Here the task is to find the share of Ga replaced by Zn that brings the maximum gap near the Fermi level of Ga2Te5 (I4/m) to 1.161 eV, with a tolerance of 0.007 eV. The runs are done with r2SCAN+D4 in the unnamed code. My calculations are limited to the following settings: 0, 6.25, 12.5 and 25 %.

To start, I take 0 % and get 1.222 eV. My first run used a setting at one end of the range, and the value came out too high. That leaves settings on one side only, so I try 12.5 % next, which gives 1.158 eV. That is within the tolerance, so I stop here. For exactly 1.161 eV, interpolation between the runs gives about 11.91 %.